At which pressure does the lattice parameter a of PdMoTe4 (P-3m1) come to 3.782 Å, within a tolerance of 0.001 Å? This is established through calculations with LDA using SIESTA. Results can be obtained at 0, 0.5, 1, 1.5 and 2 GPa, and at no other settings.

A first calculation is carried out at 0 GPa and returns 3.789 Å. It is known that pressure usually shortens the lattice parameters. As the value at this stage is too high, the search proceeds to 1 GPa, which gives 3.777 Å. According to a linear estimate from the last two runs, the target lies at about 0.58 GPa. The calculation is carried out at 0.5 GPa, the nearest available setting, and produces 3.782 Å. The target is thereby reached within the tolerance, and the search closes after three runs.